Among 12 crystals with the rock-salt structure that contain arsenic, one with a lattice parameter a of 5.410 Å is sought. The tolerance is 0.020 Å. Candidates are calculated one after the other with PET-OMAD-S in UPET.

Known values of the mean atomic mass for the candidates are these.

```
candidate  mean atomic mass (u)
InAs                       94.9
AlAs                       51.0
ScAs                       59.9
AsTe                      101.3
ZrAs                       83.1
HfAs                      126.7
CdAs                       93.7
AsS                        53.5
SnAs                       96.8
NbAs                       83.9
TiAs                       61.4
LaAs                      106.9
```

Among crystals with the rock-salt structure that contain arsenic, a higher mean atomic mass mostly goes with a larger lattice parameter a. Earlier results show this. The choice of candidate follows from it.

The opening candidate is AsTe, with a result of 5.844 Å. This lies above the target. The search moves to a lower mean atomic mass. The candidate is TiAs (61.4 u), and it gives 5.122 Å. Drawn straight through the last two results, the line meets the target near 77.3 u in mean atomic mass. ZrAs comes nearest of the rest, at 83.1 u. The value is 5.404 Å. That is the crystal looked for. No further candidates are needed.